At which biaxial strain in the (001) plane does Pb2SeS (P4/mmm) have a minimum direct gap of 0.361 eV? We accept a deviation of 0.010 eV. The calculations use r2SCAN in GPAW. Only the settings -1.5, -0.75, 0, +0.75 and +1.5 % can be used for the runs.

Run 1 is at 0 %. We get 0.497 eV. The result is above the target. To find the direction, we run at -1.5 %. This gives 0.360 eV.

We are close enough to 0.361 eV now, so we stop. In total we made two runs. By interpolation between the runs, the value 0.361 eV lies at about -1.489 %.